## Setting the volume per atom of CaTe (NiAs type) by variation of share of Ca replaced by Zn

Task: find the share of Ca replaced by Zn at which CaTe (NiAs type) has a volume per atom of 28.38 Å³ (tolerance 0.50 Å³). Calculations are run with r2SCAN in VASP. Runs are possible only at the following settings: 0, 33.3, 50, 83.3 and 100 %.

A first run at 83.3 % gives 25.25 Å³. Result too low. A second setting, 100 %, is tested to fix the direction. It gives 23.69 Å³. A straight line through the last two runs reaches the target at about 50 %. The nearest available setting, 50 %, gives 28.57 Å³. The value is within the tolerance, and the search was stopped here, after three runs.